Using revTPSS in VASP 6.6.1, we look for the biaxial strain in the (001) plane that brings the mean nearest-neighbour distance of Sc3In2N5 (I4/mmm) to 2.2504 Å, with a tolerance of 0.0010 Å. The available settings are limited to -3, -2, -1 and 0 %.

The first calculation is done at 0 %. It comes out at 2.2531 Å. Our current value is too high, and stretching a crystal usually moves its atoms apart. The search therefore moves to −1 %, which gives 2.2504 Å. That does it: −1 % gives 2.2504 Å, close enough to the target of 2.2504 Å. In all, we made two runs.